We look for the biaxial strain in the (010) plane that brings the band gap of ScHS2 (Cmc2_1) to 0.98 eV, with a tolerance of 0.01 eV, using LDA calculations in CP2K. Each crystal structure was first relaxed with PBE+D3(BJ), and the calculations were then performed on the relaxed structures. The set of available settings is limited to 0, +0.5, +1 and +1.5 %.

Starting at +1.5 %, we obtain 1.03 eV. At the extreme setting the value is too high. With no setting further out to try, the search has to continue on the opposite side, and +0.5 % is the next candidate. Its result is 0.98 eV. As this falls within the tolerance, we stop the search, having made two runs in total.